### Strain along [001] under uniaxial stress as a means of setting the uniaxial stress of SrCaAl2O6 (P4/mmm)

For SrCaAl2O6 (P4/mmm), the question is which strain along [001] under uniaxial stress brings the uniaxial stress to -1.238 GPa, within 0.200 GPa. This is answered by calculations with MACE-MPA-0 in MACE 0.3.16. Runs are limited to -1.5, -0.75, +0.75 and +1.5 %, and no intermediate settings are available.

A first calculation is made at +0.75 % and gives 1.187 GPa. Physically, more stretching needs more tensile stress. As the value so far is too high, the next run was made with -0.75 %, which yields -1.270 GPa. The target value is thus reached within the tolerance, and the search ends at this point. Between the runs, the value -1.238 GPa itself would correspond to roughly -0.730 %.